Among 11 crystals of space group P-4m2 that contain molybdenum, one with a maximum zone-centre phonon frequency without LO shift of 281 cm⁻¹, within 20 cm⁻¹, was sought. Candidates were calculated one after another with PET-OMat-S in UPET 0.3.1. Known values of the mean atomic mass for the candidates were as follows.

```
candidate   mean atomic mass (u)
Mo8N5                         64
KCuMoN2                       45
TaPt2Mo5                     131
TiMoS4                        45
Pt2WMo5                      132
Li12MoTeN8                    19
TiNb2Co8Mo                    67
TiPt2Mo5                     115
TiV3Mo8                       81
Ta2MoSiO8                     51
Li12ReMoN8                    22
```

Earlier data on crystals of space group P-4m2 that contain molybdenum linked a higher mean atomic mass with a lower maximum zone-centre phonon frequency without LO shift in most cases. This relation, limited to crystals of space group P-4m2 that contain molybdenum, directed the search.

The first calculation, for TiV3Mo8, returned 361 cm⁻¹.

The result lay above the target. The next candidate, TaPt2Mo5, had a higher mean atomic mass (131 u) and gave 268 cm⁻¹.

This was the crystal sought, and the search for 281 cm⁻¹ ended after two runs.